The aim is to find the biaxial strain in the (001) plane that brings the volume per atom of WMo2N3 (Cmc2_1) to 10.265 Å³, within 0.020 Å³. Each run is an r2SCAN calculation in VASP 6.6.1. For reference, the available settings are -0.75, 0, +0.75 and +1.5 %, and no others.

We begin at -0.75 %, which gives 9.938 Å³. The current value is too low. From physics, stretching a crystal usually gives it more volume, so the search steps to +0.75 %. This gives 10.147 Å³. A linear estimate from the last two runs puts the target near +1.60 %. The closest setting that can be used is +1.5 %, and it gives 10.252 Å³. After three runs, the answer is +1.5 %, where the value is 10.252 Å³, in agreement with the target of 10.265 Å³.